The aim here is to find the biaxial strain in the (0001) plane at which C (P6_3/mmc) has a maximum zone-centre phonon frequency without LO shift of 1520 cm⁻¹ to within 6 cm⁻¹. We address this with optB88-vdW in SIESTA 5.4.2. Runs are available at -1, -0.5, 0, +0.5 and +1 % and at no other settings.

At 0 %, the starting point, the result is 1575 cm⁻¹.

The result is above the target, but from one run the direction to take is unclear. A run at +0.5 % gives 1545 cm⁻¹.

A straight line through the last two runs reaches the target at about +0.92 %. The nearest available setting is +1 %, which gives 1518 cm⁻¹.

This meets the target of 1520 cm⁻¹ within the tolerance, which concludes the search.